Among 10 crystals of four elements, we look for one with a band gap of 2.4 eV ± 0.1 eV. Candidates are calculated one by one with r2SCAN in GPAW 26.7.0. The crystal structures were relaxed beforehand with PBEsol.

Known beforehand is the mean atomic mass of every candidate:

```
candidate    structure  mean atomic mass (u)
Ba2SrTi3O9        Amm2                 43.32
ScAlInN3          P3m1                 38.13
ScNbGe2Te8          Cm                108.66
Al4GaAs4P          I-4                 50.83
NbPb2BiO6         Amm2                 81.23
ZnCu2GeS4          I-4                 49.17
Ga3Sb3As4P2         Cm                 78.01
LiH2ClO           Cmcm                 12.08
Hg2SiGeN4         P3m1                 69.74
ZrTiMoC          P-6m2                 61.76
```

For crystals of four elements, a higher mean atomic mass has mostly gone with a smaller band gap in earlier results, and the choice follows this.

First candidate: ScNbGe2Te8, with 0.0 eV.

Since the value is too low, the next candidate has a lower mean atomic mass: Ga3Sb3As4P2, with 78.01 u. Result: 0.0 eV.

Too low, so next a crystal with a lower mean atomic mass: Ba2SrTi3O9, at 43.32 u. It gives 2.4 eV.

This matches the target of 2.4 eV, so this crystal is the one sought. The search ends after three runs.